Here we search for the strain along [100] under uniaxial stress that gives BaCaTi2O6 (Imm2) a minimum direct gap of 2.460 eV, within 0.004 eV. Each run is a calculation with PBE in Quantum ESPRESSO. Only the settings -3, -2, -1 and 0 % can be used for the runs, so we have to pick from this list.

The calculation at 0 % comes first and gives 2.522 eV. Here is what we know so far: the first run used the end of the range, and its value is too high. The remaining settings all lie on one side of it. Trying -1 % next, we get 2.489 eV.

Following a straight line through the last two runs, the target should be at about -1.9 %. So we try -2 %, the nearest available setting, and get 2.459 eV. We have hit the target of 2.460 eV closely enough, so no more runs are needed. In total the search took three runs.